# Finding the biaxial strain in the (100) plane at which TiSn3Se2S6 (C2) reaches a wanted band gap

For TiSn3Se2S6 (C2), we ask which biaxial strain in the (100) plane gives a band gap of 0.529 eV, with a tolerance of 0.004 eV, and answer it with r2SCAN runs in GPAW. Runs can be performed at -1.6, -0.8, 0, +0.8 and +1.6 %, but not at any intermediate setting.

Starting at 0 %, we obtain 0.500 eV. Too low so far. To see which way to move, we add a run at -1.6 %, giving 0.448 eV. A linear estimate from the last two results points to about +0.89 %, so we run at +0.8 % and obtain 0.522 eV. The last step went the right way but not far enough, so we go on to +1.6 %, which gives 0.541 eV. We close the search with +0.8 % as the best setting, at 0.522 eV, though it is outside the tolerance. The target of 0.529 eV lies between the results for the neighbours +0.8 % and +1.6 %, and a straight line between them meets it at about +1.09 %.

Here is the full list of runs, in the same order as they were made.

```
strain (%)  band gap (eV)
0                   0.500
-1.6                0.448
0.8                 0.522
1.6                 0.541
```